The question here is which of 9 crystals of three elements has a formation energy of -2.853 eV/atom, within 0.080 eV/atom. The formation energy is calculated one candidate at a time with r2SCAN in the unnamed code. For all candidates, the mean atomic mass is known in advance. The values are as follows.

```
candidate  structure  mean atomic mass (u)
NiCuSn8         C222                 107.2
Na3CrCl6       P-31c                  33.4
Al3InO6          R-3                  29.2
Zr2HfN3        P-3m1                  67.2
LiRuSn4       I4/mcm                  97.1
TiWGe           C2/m                 101.4
YSc4N5          C2/m                  33.9
AuSnSb         P2_13                 145.8
TlAu7O4         C2/m                 137.3
```

Since earlier results for crystals of three elements show that a higher mean atomic mass mostly goes with a higher formation energy, the mean atomic mass serves as a guide in this search.

The search begins with NiCuSn8. Its calculated formation energy is 0.062 eV/atom. Since the value is too high, the next candidate is Al3InO6, with a lower mean atomic mass of 29.2 u. Its result is -2.805 eV/atom. Since this is within the tolerance of the target, no further crystals need to be examined.